Which share of Zr replaced by Hf gives ZrN (rock salt) the entropy at 298 K we want

Here's the question. At what share of Zr replaced by Hf does the entropy at 298 K of ZrN (rock salt) reach 18.71 J/(K·mol of atoms), within 0.20 J/(K·mol of atoms)? We answer it with PBEsol calculations in Quantum ESPRESSO 7.5. The choices are 0, 25, 50, 75 and 100 %. Those are the only settings we can run.

We start at 50 %. That gives 20.43 J/(K·mol of atoms). The value is too high. To see which way it moves, we need a second run. At 0 % it's 18.68 J/(K·mol of atoms). Close enough to 18.71 J/(K·mol of atoms). We can stop. Interpolated between the runs, the setting for exactly 18.71 J/(K·mol of atoms) is about 0.9 %.